We want the strain along [110] under uniaxial stress at which the volume per atom of SrHfO3 (I4/mcm) comes to 13.588 Å³, give or take 0.010 Å³, and we are finding it with PET-MAD-S 1.6 in UPET. Only -1.5, -0.75, 0, +0.75 and +1.5 % are open to us as settings for the runs.

First up is the run at 0 %, which gives 13.654 Å³.

Our current value is too high, and stretching a crystal usually gives it more volume. That tells us which side to search, so the next setting was −0.75 %, giving 13.586 Å³.

That is within the tolerance, so the search ends here after two runs.